# The share of Te replaced by Se at which CdSnPbTe3 (Cm) reaches a chosen lattice parameter b

We look for the share of Te replaced by Se that brings the lattice parameter b of CdSnPbTe3 (Cm) to 4.2242 Å, allowing a deviation of 0.0100 Å. The runs are PBEsol calculations carried out in VASP 6.6.1. Calculations are available only at 0, 33.3, 66.7, 83.3 and 100 %, so the answer has to be chosen from among these settings.

At 33.3 %, the first run gives a value of 4.3731 Å. That lies above the target. To learn which way to move, we add a run at 83.3 %, which gives 4.2273 Å. That is close enough to the target, and the search is complete after two runs.